The aim was to find the pressure at which the lattice parameter c of Li2TaNbO6 (P4/m) reached 3.9312 Å, within 0.0020 Å. This was determined by calculations with MACE-MPA-0 in MACE. The available settings were limited to 0, 2, 4, 6 and 8 GPa, and no runs were made at other values.

A first calculation at 0 GPa yielded 3.9665 Å.

It was known that pressure usually shortens the lattice parameters. As the value was too high, 2 GPa was chosen next, and it gave 3.9543 Å.

A straight line through the last two runs reached the target at about 5.8 GPa. The nearest available setting, 6 GPa, gave 3.9317 Å.

This met the tolerance, and the search stopped after three runs.